Finding the biaxial strain in the (001) plane at which Na3CuO2 (Ibam) reaches a chosen density

Calculations with PBEsol in GPAW are used to find out which biaxial strain in the (001) plane brings the density of Na3CuO2 (Ibam) to 3.349 g/cm³, to within 0.005 g/cm³. Only a fixed set of settings is available for the runs, namely -2.4, -1.6, -0.8 and 0 %.

A first run is made at -0.8 %, and it gives 3.383 g/cm³. Because stretching a crystal usually lowers its density, and the value at this point is too high, it makes sense to move to 0 %. This run gave 3.346 g/cm³. This meets the target of 3.349 g/cm³ within the tolerance, and the search ends.